Which of 15 elemental crystals has an elastic constant C12 of 120 GPa, within 5 GPa? We calculate the elastic constant C12 one candidate at a time with revPBE in SIESTA. The candidates and their volumes per atom, known from earlier calculations, appear in the table.

| candidate | structure | volume per atom (Å³) |
|---|---|---|
| Sr | bcc | 52.920 |
| Pt | fcc | 15.787 |
| Ba | bcc | 58.180 |
| V | bcc | 13.776 |
| Ti | fcc | 17.817 |
| Ni | fcc | 11.145 |
| Sn | I4/mmm | 29.187 |
| Al | hcp | 16.488 |
| Mg | hcp | 23.419 |
| C | P6_3/mmc | 5.839 |
| Hg | I4/mmm | 24.323 |
| Nb | bcc | 18.369 |
| Si | P6_3/mmc | 20.868 |
| Cu | fcc | 12.281 |
| Au | fcc | 18.622 |

Among elemental crystals, a larger volume per atom mostly goes with a lower elastic constant C12, according to earlier results. The search uses this to pick candidates. We start with Ni, which gives 143 GPa. Too high. We therefore turn to Al, whose volume per atom is larger at 16.488 Å³, and obtain 62 GPa. A linear estimate from the last two results suggests a volume per atom of roughly 12.662 Å³. The closest remaining candidate is Cu, with 12.281 Å³, whose calculation yielded 117 GPa. This crystal is the one the search looks for, so it ends here.